The task is to find, among 8 films that contain indium, a crystal with an ionisation energy of 6.011 eV, within 0.040 eV. Candidates are calculated one after another with LDA in CP2K 2026.2. Structural relaxation was carried out beforehand, with PBEsol. The band gap of each candidate is known from earlier calculations and is listed in the following table.

```
candidate           crystal structure                     film  band gap (eV)
InAgS2(11-20)                    P3m1                    4.1 Å            1.8
InAs(110)                 zinc blende                    8.6 Å            0.8
AlInAsP(11-20)                    R3m                    8.2 Å            1.2
GaInSbP(11-20)                   P3m1                    8.4 Å            1.1
In2CS(11-20)                      R3m                    7.6 Å            0.5
Ga3InO6(100)                        –  12 Å, In at the surface            2.0
InAlN2(100)                    Pmn2_1                    6.6 Å            1.3
Ga2In3As2P3(11-20)                R3m                    4.1 Å            1.6
```

Earlier results for films that contain indium show that those with a larger band gap mostly have a higher ionisation energy. This guides the choice of the next candidate.

Starting with InAlN2(100), the ionisation energy is found to be 5.863 eV. This is too low, so a crystal with a larger band gap is chosen next: Ga2In3As2P3(11-20), with a band gap of 1.6 eV. It gives 5.476 eV. Against expectation, the result for Ga2In3As2P3(11-20) is further from the target than before. Other factors besides the band gap must play a role. We continue. Since the value lies below the target, Ga3InO6(100) follows, with its larger band gap of 2.0 eV. It yields 7.182 eV. A linear estimate from the last two results suggests a band gap of about 1.7 eV. The closest remaining candidate is InAgS2(11-20), at 1.8 eV, which yields 6.021 eV. This crystal is therefore the one that was sought, and the search ends here.